Screening crystals that contain gallium for a chosen value of the band gap

Among 15 crystals that contain gallium, we look for one with a band gap of 1.021 eV, within 0.090 eV. Each candidate is calculated in turn, using HSE06 in PySCF. Before these calculations, the structures were relaxed using PBEsol, which is not the method used for the values here.

The table below gives the known mean atomic mass of each candidate.

| candidate | structure | mean atomic mass (u) |
|---|---|---|
| AlGa2As3 | P3m1 | 65.2 |
| AlGaIn2As4 | Pm | 78.3 |
| GaIn2Sb2As | P3m1 | 103.0 |
| Li2GaInTe4 | I-4 | 88.6 |
| Ga4SbAs3 | P-43m | 78.2 |
| GaBAs2 | P-4m2 | 57.6 |
| Ga4SbAs2P | Pmm2 | 72.7 |
| GaSb | wurtzite | 95.7 |
| Ga4Sb2AsP | P3m1 | 78.5 |
| Ga3AlAs4 | Amm2 | 67.0 |
| AlGaInSb3 | P3m1 | 96.1 |
| Ga3InP4 | P-4m2 | 56.0 |
| Ga3AlAs4 | P-43m | 67.0 |
| Ga2AsP | P3m1 | 61.3 |
| Al2GaN3 | P-3m1 | 27.6 |

In earlier results for crystals that contain gallium, candidates with a higher mean atomic mass have mostly had a smaller band gap, which points the search in a useful direction.

Our first choice is Ga4Sb2AsP. Its band gap is 0.000 eV.

The value is below the target, so we turn to a crystal with a lower mean atomic mass. For GaBAs2, at 57.6 u, the result is 1.027 eV.

Since the result lies within the tolerance, this is the crystal sought and no further candidates need checking.